# Picking a crystal by transverse speed of sound from among crystals of space group R-3m

Let's find a crystal among 10 crystals of space group R-3m whose transverse speed of sound is 2.874 km/s, within 0.070 km/s. We run UPET 0.3.1 with PET-MAD-S 1.6 on one candidate at a time. Each candidate's volume per atom is already known from earlier calculations, and the table collects them:

| candidate | volume per atom (Å³) |
|---|---|
| Mg4Al3In | 19.85 |
| Ba4CdHgSn2 | 37.70 |
| Sb | 31.70 |
| ZrHfH4 | 9.00 |
| ZnGeTe2 | 24.97 |
| ZrTa4C5 | 11.47 |
| Ta4MoC5 | 10.95 |
| Zr5HfN8 | 13.46 |
| KClF2 | 17.29 |
| MgSn2Bi2 | 30.06 |

For crystals of space group R-3m, earlier results suggest that a larger volume per atom mostly goes with a lower transverse speed of sound. That tells us which candidate to try.

1. Starting with MgSn2Bi2, the transverse speed of sound is 1.645 km/s.
2. With the value below the target, Zr5HfN8 is tried next for its smaller volume per atom of 13.46 Å³. The result is 3.865 km/s.
3. A straight line through the two latest results crosses the target at a volume per atom of about 20.87 Å³. So we pick Mg4Al3In, with 19.85 Å³, and get 3.016 km/s.
4. Too high. ZnGeTe2, whose volume per atom is 24.97 Å³, is larger in volume per atom and gives 2.187 km/s.

One thing to write down before we move on: this search finished without a hit. The rule we searched by and the numbers so far both point to a volume per atom between 19.85 Å³ and 24.97 Å³, yet none of the candidates left untried has one in that range. Of everything we ran, Mg4Al3In came closest, at 3.016 km/s.